The task is to find the biaxial strain in the (0001) plane at which LiGaS2 (P-3m1) has a density of 3.962 g/cm³, allowing a deviation of 0.020 g/cm³. To do so, we perform calculations with PET-OMAD-S+D3(BJ) in UPET 0.3.1. Only the settings -3, -1.5, 0, +1.5 and +3 % are available for the calculations.

We begin at 0 % and obtain 3.767 g/cm³. The current value is too low. From physics we expect the following: stretching a crystal usually lowers its density. Following this, we continue with -3 % and obtain 3.967 g/cm³.

With this result the target is met within the tolerance. In total the search required two runs. Interpolation between the runs places the exact value of 3.962 g/cm³ at about -2.93 %.